The search covers 12 films with (11-20) faces. Sought: an electron affinity of 4.83 eV within 0.08 eV, calculated with PBE in ABINIT, one candidate per run. Candidates and their band gap from prior calculations:

```
candidate	crystal structure	film	band gap (eV)
In2AsP(11-20)	P3m1	8.6 Å	1.20
Al2O3(11-20)	R-3	7.3 Å	3.55
Ga2SbP(11-20)	P3m1	4.1 Å	1.55
AlH3(11-20)	R-3c	4.5 Å	3.03
Al5AsP4(11-20)	R3m	5.9 Å	0.39
YBiO3(11-20)	P3m1	7.5 Å	2.66
BaSnF6(11-20)	R-3	3.8 Å	5.51
InBP2(11-20)	R3m	3.7 Å	1.16
GaInN2(11-20)	P3m1	10.2 Å	0.72
AlGaInP3(11-20)	P3m1	6.0 Å	0.66
AlGa2B2P5(11-20)	R3m	7.2 Å	0.97
AlBN2(11-20)	R3m	7.2 Å	2.03
```

The choice of candidate relies on earlier results for films with (11-20) faces, in which a larger band gap mostly came with a smaller electron affinity.

1. The first candidate, YBiO3(11-20), gives 1.71 eV.
2. Being below the target, this result points to a crystal with a smaller band gap. Al5AsP4(11-20), whose band gap is 0.39 eV, gives 5.12 eV.
3. From a linear estimate the target lies at a band gap of about 0.58 eV. AlGaInP3(11-20), with 0.66 eV, comes nearest of those left and gives 4.82 eV.

This crystal is the one sought. Search complete.